A target volume per atom among crystals that contain gold

We seek, among 12 crystals that contain gold, a crystal whose volume per atom equals 14.569 Å³ to within 0.500 Å³. Each candidate is computed in turn with PBE+D3(BJ) in VASP 6.6.1.

Known values of mean atomic mass for all candidates are given in the following table.

| candidate | mean atomic mass (u) |
|---|---|
| AuBiH4O4 (P2/m) | 47 |
| AuSe (wurtzite) | 138 |
| Li2AuSn (F-43m) | 82 |
| In4Au3Sn (P4mm) | 146 |
| AuSbS2 (P3m1) | 96 |
| ErAuH2F2 (R3m) | 67 |
| AuHO (Aem2) | 71 |
| Al3Au (Fm-3m) | 69 |
| InAuSeS (Pmm2) | 106 |
| LiAu (CsCl type) | 102 |
| AlAuTeS (R3m) | 96 |
| AgAu3 (P-3m1) | 175 |

The choice of candidates relies on a trend from earlier results for crystals that contain gold: a higher mean atomic mass mostly goes with a larger volume per atom.

The calculation for AuSbS2 comes first and returns 25.509 Å³.

A lower mean atomic mass is needed, and AuBiH4O4 (47 u) is calculated next, returning 11.500 Å³.

Linear estimation from the latest pair suggests a mean atomic mass near 58 u, so ErAuH2F2 (67 u) is next, yielding 14.664 Å³.

This crystal is the one sought, and the search ends after three runs.